We search 13 crystals that contain aluminium for a crystal with an effective hole mass of 0.111 mₑ, accepting deviations up to 0.020 mₑ. Each candidate is calculated separately with LDA in SIESTA 5.4.2. Values of the minimum direct gap from earlier calculations are available for all candidates and are listed below.

| candidate | minimum direct gap (eV) |
|---|---|
| CaHfAl2O6 (P4/mmm) | 2.9 |
| AlAuTe2 (I-42d) | 0.4 |
| Al4As3P (R3m) | 2.1 |
| AlB2Sb2As (P3m1) | 1.5 |
| Al4As3P (Amm2) | 1.3 |
| Al4GaAs5 (Imm2) | 1.5 |
| YScAl2N4 (C2/m) | 1.6 |
| Al3BN4 (Cmc2_1) | 3.9 |
| Al3Ga3P5N (Pmm2) | 1.1 |
| AlGa5As2P4 (Cm) | 1.3 |
| Al2GaSb2As (P3m1) | 0.5 |
| AlGaCu2Te4 (I-4) | 0.8 |
| YAlN2 (R-3m) | 2.0 |

Among crystals that contain aluminium, a larger minimum direct gap has in earlier results mostly gone together with a larger effective hole mass. The search uses this to decide which candidate to try.

We begin with Al3BN4, and the calculation gives 0.671 mₑ.

This is too high, so the next candidate should have a smaller minimum direct gap. We choose AlGa5As2P4, whose minimum direct gap is 1.3 eV, and obtain 0.202 mₑ.

From the last two results on a straight line, the target lies at about 0.8 eV in minimum direct gap. The run on AlGaCu2Te4 (0.8 eV) gives 0.177 mₑ.

Because the last result is too high, we move to Al2GaSb2As, whose minimum direct gap of 0.5 eV is smaller. The calculation yields 0.128 mₑ.

This crystal thus meets the target within the tolerance, which concludes the search after four runs.